At what pressure does the lattice parameter a of ScAlN2 (P-4m2) reach 3.2306 Å within 0.0010 Å? Runs with SCAN in GPAW settle this. Calculations are available only at 0, 1.5, 3 and 4.5 GPa, so the answer must be chosen from these settings.

A first calculation at 0 GPa yields 3.2569 Å. The value so far is too high. Since pressure usually shortens the lattice parameters, the next run uses 1.5 GPa, which gives 3.2477 Å. From a linear estimate based on the last two runs, the target should lie near 4.3 GPa. The run at 4.5 GPa, the nearest available setting, gives 3.2300 Å. This agrees with the target of 3.2306 Å within the tolerance, so the search ends after three runs.